**Finding the pressure that gives ScAs (rock salt) the volume per atom I want**

Which pressure brings the volume per atom of ScAs (rock salt) to 17.607 Å³, within 0.100 Å³, can be answered with PET-OMAD-S calculations in UPET, and that is what was done here. Only 0, 5, 10 and 15 GPa are available as settings for the runs.

The first run, at 0 GPa, gives 19.814 Å³. Because pressure lowers the volume per atom, a result that is too high points toward 5 GPa. Running that setting gives 18.823 Å³. Following a linear estimate based on the last two runs, the target lies near 11.1 GPa. The nearest available choice, 10 GPa, gives 18.000 Å³. The direction was right, but the step was too small. Going further, to 15 GPa, yields 17.364 Å³. Both 10 GPa and 15 GPa were run, and the target of 17.607 Å³ sits between their results, but neither is close enough to count. Of the two, 15 GPa is closer at 17.364 Å³. Drawing a straight line between the two results gives an estimate of about 13.1 GPa.